### Finding a wanted density of states near the Fermi level among crystals that contain ruthenium

Target: a density of states near the Fermi level of 0.737 states/eV per atom, within 0.030 states/eV per atom. Candidates: 14 crystals that contain ruthenium. Each is calculated with PBEsol in SIESTA, one at a time. Before these calculations, all structures had been relaxed with r2SCAN.

The table below gives the known mean atomic mass for each candidate.

\begin{tabular}{lrr}
\hline
candidate & structure & mean atomic mass (u) \\
\hline
Ta2NbRuN4 & Pmm2 & 76.49 \\
ZrHfRuN3 & P3m1 & 68.80 \\
TiRuCN & R3m & 43.74 \\
KLaRu2O6 & I-42m & 47.61 \\
TaRu6W & P4/mmm & 121.40 \\
RuWO4 & Cmmm & 58.15 \\
TiNb2Ru3 & P4/mmm & 89.48 \\
RuMo3 & P2\_1/m & 97.23 \\
Ru4AsP & P4mm & 85.03 \\
Ru2Si & P6\_3/mmc & 76.74 \\
TiAl2RuW & I4mm & 77.35 \\
ZrRu2N3 & P-3m1 & 55.90 \\
Al5Co4Ru & P4/mmm & 47.17 \\
RuO3 & P6\_322 & 37.27 \\
\hline
\end{tabular}

Earlier data on crystals that contain ruthenium show a trend. A higher mean atomic mass mostly comes with a higher density of states near the Fermi level.

A first calculation on ZrHfRuN3 gives 0.363 states/eV per atom. The value is below the target, so we pick a higher mean atomic mass. RuMo3 has 97.23 u and gives 0.948 states/eV per atom. Drawing a straight line through the last two results gives a mean atomic mass near 86.98 u. Next is Ru4AsP, with 85.03 u. It gives 1.131 states/eV per atom. Ru4AsP did not follow the expected trend. Its result moved away from the target, so the mean atomic mass does not explain everything. The search continues. To bring the value down, a crystal with a lower mean atomic mass is chosen. This is Ta2NbRuN4 (76.49 u), which gives 0.427 states/eV per atom. The linear estimate for the mean atomic mass is about 80.25 u. TiAl2RuW comes closest among the remaining candidates, at 77.35 u. Result: 0.720 states/eV per atom. This crystal matches the target. No further candidates are needed.